Finding a crystal with a set longitudinal speed of sound among crystals of space group Pm that contain germanium

Goal: find among 10 crystals of space group Pm that contain germanium a crystal whose longitudinal speed of sound is 7.1 km/s, within 0.1 km/s. Each candidate was calculated separately with MACE-MPA-0 in MACE. The candidates and their already known mean atomic masses were as follows.

| candidate | mean atomic mass (u) |
|---|---|
| ZrTi3Si3Ge | 49.0 |
| Ni2Pd4Ge2Sn | 89.7 |
| PdPtSiGe | 100.6 |
| Ni2PdPtSi3Ge | 72.0 |
| HfNb3Si3Ge | 76.8 |
| SiGeSn2 | 84.5 |
| Si14GeC | 29.9 |
| Zr2Si3GeN8 | 32.2 |
| Pd2PtRuGe4 | 99.9 |
| Pd2Pt2Si3Ge | 95.0 |

Among crystals of space group Pm that contain germanium, a higher mean atomic mass had mostly gone with a lower longitudinal speed of sound in earlier results, and we chose candidates accordingly. For Pd2PtRuGe4, the first candidate, the result was 4.4 km/s. The result fell short of the target, so we went to ZrTi3Si3Ge, whose mean atomic mass of 49.0 u is lower. It gave 7.1 km/s. That matched the target of 7.1 km/s, and no further crystals were checked.